## Finding the biaxial strain in the (001) plane that gives CsCuO2 (Cmcm) the wanted mean nearest-neighbour distance

The goal is a mean nearest-neighbour distance of 2.0919 Å for CsCuO2 (Cmcm), with a tolerance of 0.0010 Å, and the setting we vary is the biaxial strain in the (001) plane. Each run is a PET-MAD-S 1.6 calculation in UPET. Runs exist for -1.5, -0.75, 0, +0.75 and +1.5 %. Those are the only settings we can pick from.

The first run, at 0 %, gives 2.1021 Å. The value so far is too high. We know that stretching a crystal usually moves its atoms apart, so the next setting should lie on the side that corrects this. That points to −1.5 %, which gives 2.0913 Å. Since this is within the tolerance of the target value, there is no need for another run. For exactly 2.0919 Å, interpolation between the runs gives a setting of about −1.417 %.